The goal is the biaxial strain in the (0001) plane that brings the mean nearest-neighbour distance of Hf3Ge3N8 (P-6) to 1.912 Å, with a tolerance of 0.001 Å. The runs use PBE in VASP. The search is limited to the settings -3, -2, -1 and 0 %.

We start at 0 % and obtain 1.919 Å. Because stretching a crystal usually moves its atoms apart, a result that is too high points to -2 % as the next setting. That run gives 1.905 Å.

The last two runs, joined by a straight line, point to roughly -1.0 %. At -1 %, the nearest available setting, the result is 1.912 Å. That is within the tolerance, which ends the search after three runs.